Which of 16 crystals of space group Pbcm has a formation energy of -0.421 eV/atom, within 0.100 eV/atom? Calculations in VASP with PBE+U answer this, one candidate after another.

The table below gives the volume per atom for each candidate. These values come from earlier calculations.

```
candidate	volume per atom (Å³)
KYCrO4	13.43
RbVO3	18.64
YMnAgO4	12.57
EuGe3Sn2	26.50
LuMnAgO4	13.01
EuCrSb3	26.11
VTlO3	18.12
GdPd2Sn3	22.55
KLaVO4	14.43
Eu2ErRh2Ge2	22.50
GdZrAgO4	15.54
RbTbVO4	14.47
SmEu2Ru2Ge2	23.05
GdTiSb3	25.39
SmEuAl2	26.13
NaGdTiO4	13.03
```

Earlier results for crystals of space group Pbcm help here. In them, volume per atom and formation energy mostly increase together. The choice of candidate follows from this. First, RbVO3 is calculated. Its formation energy is -2.415 eV/atom. Since the result is too low, the next candidate has a larger volume per atom. It is EuGe3Sn2, whose volume per atom is 26.50 Å³. The calculation gives -0.101 eV/atom. Drawing a straight line through the two latest results gives a volume per atom of about 25.41 Å³. The nearest candidate left is GdTiSb3, with a volume per atom of 25.39 Å³. Its result is -0.674 eV/atom. A linear estimate from the last two results points to a volume per atom of about 25.88 Å³. The closest remaining candidate is EuCrSb3, with 26.11 Å³. Its result is -0.367 eV/atom. This crystal meets the target within the tolerance. No further candidates are needed.